# Finding a target density among crystals with the cubic perovskite structure that contain fluorine

The goal here is to find, among 11 crystals with the cubic perovskite structure that contain fluorine, one with a density of 3.2 g/cm³, within 0.1 g/cm³. Candidates were calculated one after another with MACE-MPA-0 in MACE.

Below are the candidates with their mean atomic mass, a property known in advance.

```
candidate,mean atomic mass (u)
KMnF3,30.21
KCoF3,31.01
RbVF3,38.68
KFeF3,30.39
MgHgF3,56.38
MgAgF3,37.83
KCuF3,31.93
KCdF3,41.70
KZnF3,32.29
NiHgF3,63.26
RbMnF3,39.48
```

Earlier results for crystals with the cubic perovskite structure that contain fluorine show that those with a higher mean atomic mass mostly have a higher density. This guides the choice of the next candidate.

1. First in line is KZnF3. Its density is 3.8 g/cm³.
2. Above the target, so the search turns to a lower mean atomic mass. For KFeF3, with a mean atomic mass of 30.39 u, the result is 3.4 g/cm³.
3. Since the value is too high, the next candidate should have a lower mean atomic mass. That is KMnF3, at 30.21 u, and it yields 3.2 g/cm³.

That settles it. This crystal is the one looked for, after three runs in total.